This search uses PBEsol in VASP to find out at which biaxial strain in the (001) plane the volume per atom of NaYCo4O8 (F-43m) comes to 10.266 Å³, within 0.010 Å³. For this, the options are -3, -2, -1 and 0 %, with nothing outside that list.

First up is 0 %, giving 10.326 Å³. The value so far is too high. Since stretching a crystal usually gives it more volume, the next run uses -1 %, which gives 10.290 Å³. Using a straight line through the two latest runs, the estimate is about -1.7 %. The nearest setting available is -2 %. Result: 10.241 Å³. None of the available settings works. Results for -2 % and -1 % lie on either side of 10.266 Å³, and there is no setting in between. Of the two, -1 % is closer at 10.290 Å³, and a straight-line estimate reaches 10.266 Å³ at about -1.5 %.

The table that follows gathers the runs described above, listed in the order they were made.

```
strain (%)  volume per atom (Å³)
0                         10.326
-1                        10.290
-2                        10.241
```